Goal: a band gap of 0.6 eV, within 0.1 eV. Candidates: 13 crystals of space group Pm. Method: rSCAN in GPAW 26.7.0, one candidate per run. All structures had been relaxed with r2SCAN first. That is a different method from the one used here. For every candidate, the mean atomic mass is already available:

```
candidate     mean atomic mass (u)
Zn7HgTe7Se                     102
Ti3WSi2Ge2                      66
Si7Ge                           34
Al2RhRu                         64
Pt2Ru2Si3Ge                     94
B4PN3                           15
Zr3WSi2Ge2                      82
Zn4SeS3                         55
Sc3InO6                         35
Mn2Cu4SiGeS8                    45
V3WSi2Ge2                       67
AlGa2In3P6                      58
CoPd3Si2Ge2                     72
```

Earlier results for crystals of space group Pm show that a higher mean atomic mass mostly goes with a smaller band gap. We use this to choose.

We begin with B4PN3 and get 1.3 eV.

Above the target. The next candidate, Si7Ge, has a higher mean atomic mass of 34 u. It gives 0.5 eV.

So this is the crystal we wanted. It meets 0.6 eV.